Finding the strain along [0001] under uniaxial stress that gives Mg2Zn3CdO6 (R3) the wanted band gap

For Mg2Zn3CdO6 (R3), we search for the strain along [0001] under uniaxial stress that gives a band gap of 1.347 eV within 0.004 eV, calculating each setting with TPSS in VASP 6.6.1. Keep in mind that the geometries come from a PBEsol relaxation carried out beforehand. Keep in mind that calculations are available only at -1.2, 0, +1.2 and +2.4 %, so the answer has to be one of these settings.

Starting at 0 %, we find 1.319 eV. The result falls short of the target. A second point is needed to see the trend, and at +1.2 % we find 1.290 eV.

A linear estimate from the last two points puts the target near -1.2 %. We take the closest setting, -1.2 %, and obtain 1.346 eV. That is within the tolerance, which ends the search after three runs.